This experiment determines, with GLLB-SC in GPAW, the biaxial strain in the (10-10) plane at which MgCdTeS (R3m) has a minimum direct gap within 0.02 eV of 1.88 eV. The structures used here come from an earlier relaxation carried out with PBE. The protocol allows calculations at 0, +1, +2 and +3 % and at no intermediate or further settings.

Run 1, at 0 %, gives 2.02 eV. The first run used an end setting of the range and its result was too high, so only settings on one side remain. The next is +1 %, which gives 1.87 eV.

With this result inside the tolerance, the search is concluded. Exactly 1.88 eV would, by interpolation, correspond to about +0.93 %.